A sequence of runs with r2SCAN in the unnamed plane-wave code is carried out to identify the pressure at which the lattice parameter b of Ni2CuSn (Amm2) equals 5.235 Å within 0.003 Å. The settings considered here are restricted to 0, 1.5, 3, 4.5 and 6 GPa.

At 0 GPa, a value of 5.285 Å is obtained. It is known that pressure usually shortens the lattice parameters. With the current value too high, the calculation was therefore repeated at 3 GPa, which yielded 5.252 Å.

From a straight line through the two most recent results, the target is expected at about 4.5 GPa. The run is made at 4.5 GPa, the nearest available setting, and gives 5.236 Å. With this value, the target of 5.235 Å is met within the tolerance, so the search was ended after three runs.

The calculations are summarised below in the order of their execution.

```
pressure (GPa)  b (Å)
0               5.285
3               5.252
4.5             5.236
```